Using LDA in VASP 6.6.1, we calculate the electron affinity of 13 films that contain tellurium one by one until one reaches 4.659 eV, within 0.030 eV. Before these calculations, the structures had been relaxed with another method, PBEsol.

Values of the band gap for all candidates, known from earlier calculations, are given here.

| candidate | crystal structure | film | band gap (eV) |
|---|---|---|---|
| ZnSnTeC(11-20) | R3m | 3.8 Å | 0.700 |
| Hg6Te5Se(010) | Cm | 13.7 Å | 0.170 |
| BiSbTe2Se(010) | Cm | 8.5 Å | 0.386 |
| Hg2TeSe(110) | Pmc2_1 | 11.6 Å | 0.282 |
| In2TeC(11-20) | R3m | 3.9 Å | 1.042 |
| MgZnHgTe3(100) | Imm2 | 11.2 Å | 1.121 |
| Ag2SnTe3(100) | Imm2 | 4.6 Å | 0.612 |
| Pb5Te2Se3(100) | C2/m | 12.7 Å | 0.878 |
| GaTlTe2(101) | I4/mcm | 7.9 Å | 0.777 |
| Sn3Te2Se(10-10) | P-3m1 | 7.6 Å | 0.376 |
| Sc2GeTe2Se2(100) | Imm2 | 8.4 Å | 0.395 |
| GeSnTe2(010) | Cm | 8.6 Å | 0.415 |
| CdTe(10-10) | wurtzite | 11.9 Å | 1.165 |

Earlier data on films that contain tellurium show a tendency that helps here. Those with a larger band gap mostly have a smaller electron affinity, and the next candidate is chosen accordingly.

1. The search starts with MgZnHgTe3(100), which gives 4.254 eV.
2. The value is too low. A smaller band gap should help, so Ag2SnTe3(100) (0.612 eV) is next. Its result is 4.402 eV.
3. That is too low, so the next candidate has a smaller band gap: Hg2TeSe(110), with 0.282 eV. It gives 4.971 eV.
4. A straight line through the last two results puts the target at a band gap of about 0.463 eV. Of the candidates left, GeSnTe2(010) comes nearest (0.415 eV), and it gives 4.277 eV.
5. A linear estimate from the last two results places the target near a band gap of 0.342 eV. The closest remaining candidate is Sn3Te2Se(10-10), at 0.376 eV. It gives 4.654 eV.

The search ends with this crystal, after five runs.